## SrBi2O6 (P-31m): choice of pressure for a target density

At what pressure does the density of SrBi2O6 (P-31m) reach 7.065 g/cm³, within 0.050 g/cm³? Calculations with PBEsol in VASP 6.6.1 answer this. Calculations can be run at 0, 2.5, 5 and 7.5 GPa and at no other settings.

First run: 7.563 g/cm³ at 7.5 GPa. So far the result is too high. Since pressure raises the density, the search moves to 2.5 GPa. The value there is 7.160 g/cm³.

The direction was right, the distance too short. A run at 0 GPa gives 6.929 g/cm³. 0 GPa and 2.5 GPa are neighbouring settings. The target of 7.065 g/cm³ lies between their results. Neither result is within the tolerance. The closer one is 2.5 GPa, with 7.160 g/cm³. A straight line between the two results reaches 7.065 g/cm³ at about 1.5 GPa.

All runs described above are listed below in the order they were made.

| pressure (GPa) | density (g/cm³) |
|---|---|
| 7.5 | 7.563 |
| 2.5 | 7.160 |
| 0 | 6.929 |